Identifying, among crystals of space group P-6m2, a crystal of given maximum zone-centre phonon frequency without LO shift

The task is to find which of 12 crystals of space group P-6m2 has a maximum zone-centre phonon frequency without LO shift of 619 cm⁻¹, within 20 cm⁻¹. The maximum zone-centre phonon frequency without LO shift is calculated for one candidate at a time with SevenNet-0 in SevenNet 0.13.0.

For each candidate, the mean nearest-neighbour distance from earlier calculations is given in the following table.

```
candidate,mean nearest-neighbour distance (Å)
TiTaCu2,2.7183
Co3Ag5Ru2,2.6461
Co4GePb,2.4290
ZrVN2,2.1604
TaVCN,2.0424
AlCo4Si,2.3253
Na6BiP,2.9857
YCo4Ni,2.5101
Co4GeBi,2.4298
K2VCS,2.6015
CaNi4Si2Pb,2.4791
VWC2,2.1474
```

Among crystals of space group P-6m2, a larger mean nearest-neighbour distance has in earlier results mostly gone with a lower maximum zone-centre phonon frequency without LO shift, and the choice is made accordingly. The first calculation, for TiTaCu2, gives 216 cm⁻¹. This is below the target, so a crystal with a smaller mean nearest-neighbour distance is taken next: VWC2, with a mean nearest-neighbour distance of 2.1474 Å. It gives 713 cm⁻¹. A linear estimate from the last two results puts the target near a mean nearest-neighbour distance of 2.2554 Å. The nearest remaining candidate is AlCo4Si (2.3253 Å), which yields 390 cm⁻¹. A straight line through the last two results places the target at a mean nearest-neighbour distance of about 2.1992 Å. Of the remaining candidates, ZrVN2 comes closest, at 2.1604 Å, and gives 579 cm⁻¹. The mean nearest-neighbour distance of the wanted crystal is expected to lie between 2.1474 Å and 2.1604 Å, according to the results to date and the rule that guided the search. No untried candidate falls within these bounds, so the search ends here. The closest value, 579 cm⁻¹, was obtained for ZrVN2.